Selecting from crystals that contain tellurium by target effective hole mass

This brief searches 9 crystals that contain tellurium for an effective hole mass of 1.37 mₑ within 0.05 mₑ. Candidates are calculated one by one with LDA in GPAW 26.7.0. Each structure had first been relaxed with r2SCAN+rVV10. The table sets out the band gap of every candidate, as known from earlier calculations.

| candidate | structure | band gap (eV) |
|---|---|---|
| WMo3Te5Se3 | Pm | 0.80 |
| Sn2TeSe | Pmn2_1 | 0.38 |
| MoTeSe | P6_3mc | 0.67 |
| MoTeSe | Cm | 0.65 |
| WMo3Te4Se3S | Pm | 0.78 |
| PbPTe3 | R-3 | 0.82 |
| GeBi3SbTe7 | P3m1 | 0.41 |
| Sn4TeSeS2 | Pm | 0.41 |
| WMo3TeSe3S4 | Pm | 0.76 |

For crystals that contain tellurium, earlier data link a larger band gap to a larger effective hole mass in most cases, and this steers the selection.

The first candidate is GeBi3SbTe7, with an effective hole mass of 0.14 mₑ. The last result is too low, so a crystal with a larger band gap comes next: WMo3Te5Se3, at 0.80 eV. It gives 1.64 mₑ. A straight line through the last two results puts the target at a band gap of about 0.73 eV. Of those left, WMo3TeSe3S4 comes nearest (0.76 eV) and gives 1.00 mₑ. The straight line through the two latest results meets the target at a band gap near 0.78 eV. The next candidate, WMo3Te4Se3S (0.78 eV), returns 1.48 mₑ. Search closed without a match. On the results so far and the rule guiding the search, the wanted crystal should have a band gap between 0.76 eV and 0.78 eV, but none of the untried candidates falls within that range. The nearest result was that of WMo3Te4Se3S, at 1.48 mₑ.